The maximum atomic spin moment of VTe2 (single layer) as a function of the strain along the line at right angles to a shortest lattice vector under uniaxial stress

We determine, through calculations with PBE in VASP, the strain along the line at right angles to a shortest lattice vector under uniaxial stress at which the maximum atomic spin moment of VTe2 (single layer) equals 0.977 μB within 0.005 μB. Only the settings 0, +0.75, +1.5 and +2.25 % were available for the calculations, and any answer must be drawn from them.

Starting at +2.25 %, the calculation returns 1.072 μB. With the first run at a limit of the range and its value too high, the search could move in one direction only. It turned next to +0.75 %, and the result was 0.991 μB. Continuing in the same direction, a run at 0 % gives 0.965 μB, since the last step had not gone far enough. No setting reached the target. The neighbouring settings 0 % and +0.75 % bracket 0.977 μB, but neither result falls within the tolerance. The closer of the two is 0 %, at 0.965 μB, and a straight line between the two results reaches the target at about +0.35 %.

The table below lists every run described above, in the order in which it was made.

```
strain (%)  max. spin moment of an atom (μB)
2.25                                   1.072
0.75                                   0.991
0                                      0.965
```